For LiAlO2 (R-3m), the biaxial strain in the (0001) plane giving a band gap of 8.240 eV within 0.050 eV is sought through HSE06@PBE calculations in GPAW. Geometry relaxation had been carried out with PBEsol before these calculations. We considered exclusively the values -0.75, 0, +0.75 and +1.5 %.

We start at −0.75 % and obtain 8.551 eV.

An initial calculation at the limit of the range gave a value above the target. Only settings in one direction are therefore left, and +0.75 % follows with 8.096 eV.

Following a straight line through the latest pair of runs points to roughly +0.28 %. The calculation at 0 % returns 8.322 eV.

The search ends without a match. Results for 0 % and +0.75 %, which are adjacent settings, bracket the target of 8.240 eV, but both fall outside the tolerance. Of the two, 0 % comes closest at 8.322 eV. Linear interpolation places the target near +0.27 %.

The table below collects every run reported here, ordered as carried out.

| strain (%) | band gap (eV) |
|---|---|
| −0.75 | 8.551 |
| 0.75 | 8.096 |
| 0 | 8.322 |